### Pressure as a means of setting the minimum direct gap of NaF (rock salt)

The aim is to determine the pressure for which NaF (rock salt) attains a minimum direct gap of 11.740 eV, within a tolerance of 0.040 eV. The calculations are carried out in ABINIT 10.8.3 with G0W0@PBE. The calculations start from structures that had already been relaxed at the r2SCAN level. Calculations are available only at the following settings: 0, 2, 4 and 8 GPa.

The initial setting is 2 GPa, and the corresponding result is 11.150 eV. The result lies below the target. To establish the direction of the trend, a second run is performed at 4 GPa, with the result 11.378 eV. A linear estimate based on the last two results places the target near 7.2 GPa. The closest setting that can be used is 8 GPa, and it yields 11.715 eV. This value meets the target of 11.740 eV within the tolerance, which concludes the search.